This entry searches 8 crystals of space group Pna2_1 for a maximum zone-centre phonon frequency without LO shift of 462 cm⁻¹ within 30 cm⁻¹, calculating one candidate at a time by PBE in VASP.

I list the volume per atom of each candidate as found in earlier calculations.

```
candidate  volume per atom (Å³)
RbAlO2                     16.1
CdSb2                      37.2
ZnSiN2                     10.6
CdP2                       23.9
CdAs2                      28.5
MgGeN2                     12.1
MgSiN2                     10.8
MgSiAs2                    24.2
```

For crystals of space group Pna2_1, earlier results show that a lower maximum zone-centre phonon frequency without LO shift mostly comes with a larger volume per atom. This guides my choice among the candidates.

A first calculation, for RbAlO2, gives a maximum zone-centre phonon frequency without LO shift of 893 cm⁻¹. The value exceeds the target. Next comes CdAs2, with a larger volume per atom of 28.5 Å³, and it gives 251 cm⁻¹. The linear estimate through the last two points is a volume per atom of 24.4 Å³. The nearest candidate still open is MgSiAs2, with 24.2 Å³. The result is 388 cm⁻¹. From the last two results, a straight line points to a volume per atom of about 21.9 Å³. I take CdP2, whose volume per atom of 23.9 Å³ is the closest remaining, and get 447 cm⁻¹. With this result the crystal matches the target, and I stop.